# Which of the crystals of space group R3 comes closest to the wanted elastic constant C12

This search runs through 11 crystals of space group R3 to find an elastic constant C12 of 111.63 GPa, allowing 1.00 GPa. Calculations with PET-OMat-S in UPET are done for one crystal at a time.

The table lists the volume per atom of each candidate, taken from earlier calculations.

| candidate | volume per atom (Å³) |
|---|---|
| Mg2TiGeO6 | 10.3 |
| Co3IrSi4 | 11.6 |
| Al2FeBiO6 | 10.6 |
| NaFeAs2O6 | 12.9 |
| Mn3SO6 | 10.5 |
| Fe3TeO6 | 11.8 |
| TaWMoAs3 | 16.8 |
| Al4Pt3Ir | 14.7 |
| MgTiBi2S6 | 23.2 |
| BaHfTi2O6 | 12.8 |
| TiFe2BiO6 | 12.2 |

The choice is guided by earlier results for crystals of space group R3. In these, a larger volume per atom mostly accompanies a lower elastic constant C12.

Starting with Al2FeBiO6, the result is 132.85 GPa. The value lies above the target. Next comes NaFeAs2O6, which has a larger volume per atom, namely 12.9 Å³, and gives 108.34 GPa. Joining the last two results by a straight line gives a volume per atom of about 12.6 Å³ for the target. BaHfTi2O6, whose volume per atom is 12.8 Å³, is the nearest remaining choice and gives 111.58 GPa. The target was 111.63 GPa. This crystal meets it within the tolerance, so the search stops here.